**Dependence of the density of GaInN2 (R3m) on strain along [0001] under uniaxial stress**

For GaInN2 (R3m), we seek the strain along [0001] under uniaxial stress at which the density comes to 6.503 g/cm³ within 0.010 g/cm³, using PBEsol calculations in VASP 6.6.1. Calculations are available only at -1.5, 0, +1.5 and +3 %, so the answer must be chosen from these settings.

In the first run, at +1.5 %, the value obtained is 6.531 g/cm³.

It is known that stretching a crystal usually lowers its density. The present value is too high, so the search moves to +3 % and obtains 6.477 g/cm³.

Neither +1.5 % nor +3 % reaches 6.503 g/cm³ within the tolerance, although their results enclose it and the two settings are neighbours. The better of them is +3 %, giving 6.477 g/cm³. A straight line between their results meets the target at about +2.3 %.